For NaLaZr2O6 (Imm2), I look for the strain along [010] under uniaxial stress at which the density comes to 5.392 g/cm³, within 0.005 g/cm³, using PET-MAD-S 1.6 in UPET 0.3.1. I can run the calculations at -1, 0, +1 and +2 % and at no other settings.

Starting at 0 %, I get a value of 5.428 g/cm³. The value so far is too high. Since stretching a crystal usually lowers its density, I move to +2 %, which gives 5.364 g/cm³. From the last two runs, a linear estimate gives about +1.1 %. The nearest available setting is +1 %, and there I get 5.395 g/cm³. This lies within the tolerance, so I stop the search.